**Finding the biaxial strain in the (100) plane that gives TaSi3C4 (Cm) a wanted density**

The question is which biaxial strain in the (100) plane gives TaSi3C4 (Cm) a density of 5.895 g/cm³, to within 0.007 g/cm³, and it is answered by PET-OMat-S calculations in UPET 0.3.1. Here the available settings are 0, +0.5, +1 and +1.5 %, and results exist for no others.

The search opens with a run at 0 %, which gives 5.938 g/cm³.

We know that stretching a crystal usually lowers its density. With the value so far too high, this tells us to continue with +1 %, and that run yields 5.847 g/cm³.

A straight line through the last two runs reaches the target at about +0.47 %. The nearest available setting is +0.5 %, which gives 5.893 g/cm³.

The result agrees with 5.895 g/cm³ to within the tolerance, and no further runs are needed.